Target: a volume per atom of 22.50 Å³ for ZrHfSnS6 (P3m1), within 0.07 Å³. The biaxial strain in the (0001) plane is varied. Runs use PBE+D3(BJ) in GPAW 26.7.0. Runs are available only at -2, -1, 0, +1 and +2 %.

At 0 %, the first run gives 21.91 Å³.

So far the value is too low. The search moves to +2 % because stretching a crystal usually gives it more volume. Result: 22.55 Å³.

That is close enough to 22.50 Å³. Search done after two runs.

By interpolation between runs, the setting for exactly 22.50 Å³ is about +1.84 %.